The aim is to find, by calculation with PBEsol in ABINIT 10.8.3, the biaxial strain in the (001) plane for which the band gap of Li4Nb4SO7 (Cm) equals 1.27 eV within 0.01 eV. Calculations are available at 0, +0.75, +1.5 and +2.25 % and at no other settings.

The search opens with a run at +2.25 %, which gives 1.23 eV. Too low a value from the first run, made at the end of the available range, leaves only one direction open. The next run therefore uses +1.5 % and gives 1.27 eV. This lies within the tolerance of the target, and the search ends after two runs.